At which strain along [001] under uniaxial stress does the mean nearest-neighbour distance of LuBi (rock salt) reach 3.053 Å, within 0.002 Å? This is answered with WC calculations in GPAW. The calculations are limited to -1.5, -1, -0.5 and 0 %, and no other settings are possible.

Starting at 0 %, the value comes out as 3.070 Å. Current value: too high. Because stretching a crystal usually moves its atoms apart, the search moves toward -1 %. Result: 3.039 Å. A linear estimate through the two latest runs points to about -0.55 %. Taking the nearest setting, -0.5 %, we obtain 3.054 Å. Since this lies within the tolerance, the setting is accepted and the search ends.

All runs from this search are collected below in the order they were carried out.

| strain (%) | mean nearest-neighbour distance (Å) |
|---|---|
| 0 | 3.070 |
| -1 | 3.039 |
| -0.5 | 3.054 |